## NbMnAlCo (F-43m): finding the biaxial strain in the (001) plane that gives the wanted mean nearest-neighbour distance

For NbMnAlCo (F-43m), which biaxial strain in the (001) plane gives a mean nearest-neighbour distance of 2.573 Å? A result within 0.001 Å counts. We find out with PW91 in VASP 6.6.1. Only a fixed set of settings can be run: -1.5, -1, -0.5 and 0 %.

First run: at -1.5 %, we get 2.559 Å. With the value too low, we look to what we know: stretching a crystal usually moves its atoms apart. This points to -0.5 %, which gives 2.568 Å. A straight line through the last two runs reaches the target at about +0.06 %. The nearest available setting is 0 %. It gives 2.574 Å. That is within the tolerance, so the search stops here.